### Screening crystals of space group I4/mmm for a chosen Debye temperature

The target is a Debye temperature of 293.31 K, within 10.00 K, among 12 crystals of space group I4/mmm. Each candidate is calculated separately with PET-OMat-S in UPET. For each candidate, the volume per atom is known from earlier calculations:

| candidate | volume per atom (Å³) |
|---|---|
| ZrHf4N5 | 11.746 |
| SrMnBiAs | 27.085 |
| Co4Pd | 11.829 |
| Co6W | 11.612 |
| Co4Pt5 | 13.729 |
| Mn2Fe2Co10NiPd | 11.352 |
| InSn3 | 27.768 |
| Co2RuSi6 | 13.653 |
| FeCo8 | 10.965 |
| Nb2CrN3 | 10.463 |
| Fe4Co3Ni | 11.469 |
| V8Pt | 13.606 |

The choice is guided by earlier results for crystals of space group I4/mmm: where the volume per atom is larger, values of Debye temperature are mostly lower.

First comes Nb2CrN3, which gives 588.46 K. This is above the target. A candidate with a larger volume per atom should help, and SrMnBiAs has one, at 27.085 Å³. Its result is 193.14 K. Too low. Moving to a smaller volume per atom, the next candidate is Co4Pt5 (13.729 Å³), which yields 315.24 K. Of all three runs, the one closest to the goal was that of Co4Pt5, at 315.24 K. By the results so far and the guiding rule, the crystal sought should have a volume per atom between 13.729 Å³ and 27.085 Å³, yet no candidate still untried lies there, and the search ends.